The question was which of 9 crystals that contain magnesium comes to a maximum zone-centre phonon frequency without LO shift of 802.6 cm⁻¹, within 20.0 cm⁻¹. I calculated the maximum zone-centre phonon frequency without LO shift one candidate at a time with PET-OMat-S in UPET.

Earlier calculations give the volume per atom for every candidate, and I have collected these in the following table.

```
candidate            volume per atom (Å³)
Mg4MoN4 (P-43m)                    12.837
CaMgAgN (F-43m)                    17.753
Mg2CdCu3Sb4 (P-42m)                25.137
MgSiN2 (R3m)                       11.079
Mg2Zn2HgTe5 (R3m)                  32.985
MgMnO3 (I4/mcm)                     9.908
Mg4TeSe3 (P-43m)                   28.728
Mg2Hg4SeS5 (P3m1)                  26.292
Mg2PCl (P-6m2)                     22.946
```

Since earlier results for crystals that contain magnesium show that a larger volume per atom mostly comes with a lower maximum zone-centre phonon frequency without LO shift, I let this guide the choice. My first choice was Mg4MoN4, and its maximum zone-centre phonon frequency without LO shift turned out to be 582.9 cm⁻¹. To bring the value up, the next candidate needed a smaller volume per atom, so I took MgMnO3 (9.908 Å³), which gave 790.1 cm⁻¹. That makes this crystal the one being looked for, and the search stops here.